Goal: find a crystal among 13 crystals of space group P4/nmm with a maximum zone-centre phonon frequency without LO shift of 594 cm⁻¹ ± 10 cm⁻¹. Each candidate gets its own PBEsol run in the unnamed plane-wave code. From earlier calculations, the bulk modulus of each candidate is already known:

```
candidate,bulk modulus (GPa)
HfTiSi,147.75
KLaHfO4,94.50
WSiAs,185.21
NaAgSe,40.43
TiNbCu,153.18
YMnAl,79.30
ZrHfN2,276.36
NaSiSn,32.44
VSiGe,162.54
Ta2Ni3,234.16
TaCrN,324.04
YTiSn,83.48
YScSb,76.35
```

Past results on crystals of space group P4/nmm point one way. A higher bulk modulus usually comes with a higher maximum zone-centre phonon frequency without LO shift, and that helps decide what to try.

Candidate 1 is NaAgSe, with a maximum zone-centre phonon frequency without LO shift of 169 cm⁻¹. Too low. Going to a higher bulk modulus, I picked ZrHfN2 (276.36 GPa), which gives 532 cm⁻¹. A linear estimate from the two most recent results suggests a bulk modulus of approximately 316.66 GPa. The nearest remaining candidate is TaCrN, with 324.04 GPa, which yields 592 cm⁻¹. That matches the target of 594 cm⁻¹, and the search is done after three runs.